# Longitudinal speed of sound screening of crystals of space group P-1

Among 11 crystals of space group P-1, we look for one whose longitudinal speed of sound equals 4.16 km/s within 0.20 km/s. SevenNet calculates the longitudinal speed of sound at the SevenNet-0 level for one candidate at a time.

The table below lists the volume per atom of each candidate from earlier calculations.

```
candidate    volume per atom (Å³)
ZnGe2O5                     11.09
Na2CuW2O8                   12.87
ZrHfSn2O8                   12.85
K4TeO5                      17.71
BaGe2O5                     13.21
VCrB2                        8.75
HfSi2GeO8                    9.52
Sr4HfNb3O12                 13.64
LaLuTa2O8                   13.02
YNbO4                       12.92
KNaGa2O4                    11.85
```

Earlier results show a trend within crystals of space group P-1. A larger volume per atom mostly comes with a lower longitudinal speed of sound, which points to the next candidate. The first candidate is KNaGa2O4, with a longitudinal speed of sound of 6.19 km/s. To bring the value down, we pick a crystal with a larger volume per atom, Sr4HfNb3O12 at 13.64 Å³. It gives 6.22 km/s. Against expectation, Sr4HfNb3O12 shifts the result away from the target. We conclude that volume per atom alone does not control it and continue. To bring the value down, we pick a crystal with a larger volume per atom, K4TeO5 at 17.71 Å³. It gives 4.14 km/s. This crystal fits the target of 4.16 km/s, and the search stops here.